At which pressure does the band gap of YScAl2N4 (Cmmm) come to 0.69 eV, within 0.01 eV? The question was answered with PBE calculations carried out in Quantum ESPRESSO. Runs are available at 0, 4, 8, 12 and 16 GPa and at no other settings, which means the setting in question can only be one of these.

At 12 GPa, the first value obtained is 0.73 eV. Being too high, this value calls for a second run to settle the direction, made at 16 GPa and giving 0.68 eV. The result is within the tolerance of the target, which concludes the search.